### Choice of a crystal with a prescribed shear modulus from crystals of space group P-3m1

I searched 13 crystals of space group P-3m1 for a shear modulus of 38.38 GPa within 4.00 GPa. The shear modulus of each candidate was computed individually with PET-OMat-S in UPET. The mean nearest-neighbour distance of each candidate is known from earlier calculations and is listed in the following table.

| candidate | mean nearest-neighbour distance (Å) |
|---|---|
| Co2CuAuSn2 | 2.62 |
| Au5Pd3Sn8 | 2.80 |
| Zr2VN3 | 2.21 |
| MnCoTe2 | 2.69 |
| CoPd2Si6 | 2.40 |
| Ta5AlC6 | 2.22 |
| FeCo3 | 2.48 |
| Al3NiCu2 | 2.52 |
| Cs4AuRhC4 | 2.26 |
| TiAl2Pd3 | 2.68 |
| La2O3 | 2.44 |
| MnCo2RuSi2 | 2.42 |
| CuPdSn2 | 2.70 |

Among crystals of space group P-3m1, a larger mean nearest-neighbour distance has mostly gone with a lower shear modulus in earlier results. This guided the choice of candidates.

A first calculation for CuPdSn2 gave 21.20 GPa. The value was too low. Co2CuAuSn2 has a smaller mean nearest-neighbour distance (2.62 Å) and gave 24.91 GPa. A straight line through the last two results put the target at a mean nearest-neighbour distance of about 2.33 Å. Of the remaining candidates, CoPd2Si6 came nearest (2.40 Å) and gave 38.89 GPa. Its value matches the target of 38.38 GPa within the tolerance, so this is the crystal I was looking for.